# Searching among crystals that contain magnesium for a given Debye temperature

Using PET-OMat-S in UPET 0.3.1, we calculate the Debye temperature of one candidate after another from 9 crystals that contain magnesium until one comes within 6.0 K of 323.2 K.

Earlier calculations give the mean nearest-neighbour distance for every candidate, as set out in the following table.

| candidate | mean nearest-neighbour distance (Å) |
|---|---|
| MgCd3Te2Se2 (P3m1) | 2.7379 |
| Ba4MgZnAs4 (I222) | 2.9274 |
| Mg8Te3Se4S (P3m1) | 2.6212 |
| BaMg2PbSb (Pmm2) | 3.0929 |
| MgIr3N (Pm-3m) | 2.2218 |
| MgAuSn (half-Heusler) | 2.8235 |
| MgSnTe2 (R-3m) | 3.0620 |
| Mg2Cd3SeS4 (R3m) | 2.5364 |
| MgCu2 (P6/mmm) | 2.5611 |

Earlier results for crystals that contain magnesium show that those with a larger mean nearest-neighbour distance mostly have a lower Debye temperature. This guides the choice of the next candidate.

The search begins with Mg8Te3Se4S, for which the calculation gives 219.5 K. Since the value falls short of the target, the next candidate should have a smaller mean nearest-neighbour distance. This is Mg2Cd3SeS4, at 2.5364 Å, which yields 243.8 K. From the last two results, a straight line suggests a mean nearest-neighbour distance of about 2.2593 Å. The remaining candidate closest to this is MgIr3N (2.2218 Å), giving 322.2 K. This crystal is therefore the one we were looking for, and no further candidates need checking.